### Searching bismuth-doped crystals for a target substitution energy

Among 9 bismuth-doped crystals, the search looks for a substitution energy of 2.64 eV, within 0.10 eV. Each candidate receives its own calculation with r2SCAN in GPAW 26.7.0.

Earlier calculations give the distance to the site's neighbours of each candidate, as the following table lists.

| candidate | crystal structure | defect | mean distance to neighbours (Å) |
|---|---|---|---|
| HfSnS4 | Imma | Bi-doped, cell of 24 atoms | 2.721 |
| Si5Sn | P3m1 | Bi-doped, cell of 24 atoms | 2.644 |
| SiGe | wurtzite | Bi-doped, cell of 36 atoms | 2.652 |
| Na2CdPb | F-43m | Bi-doped, cell of 32 atoms | 3.350 |
| Be4Te3Se | P-43m | Bi-doped, cell of 32 atoms | 2.483 |
| Si5C3 | Pm | Bi-doped, cell of 32 atoms | 2.241 |
| Ge2SnTe3 | Cm | Bi-doped, cell of 24 atoms | 3.202 |
| Si7Ge | Pm | Bi-doped, cell of 32 atoms | 2.653 |
| SiGe2 | I-4m2 | Bi-doped, cell of 30 atoms | 2.703 |

The search relies on a trend from earlier results for bismuth-doped crystals: where the distance to the site's neighbours is larger, the substitution energy is mostly lower. The first result, for Bi-doped Si5Sn, is 1.17 eV. Since the value lies below the target, the search picks Bi-doped Si5C3, whose distance to the site's neighbours of 2.241 Å is smaller. It gives 4.13 eV. A linear estimate from the last two results places the target near a distance to the site's neighbours of 2.444 Å. The closest candidate left is Bi-doped Be4Te3Se, at 2.483 Å, which yields 2.59 eV. This matches the target of 2.64 eV, and the search ends after three runs.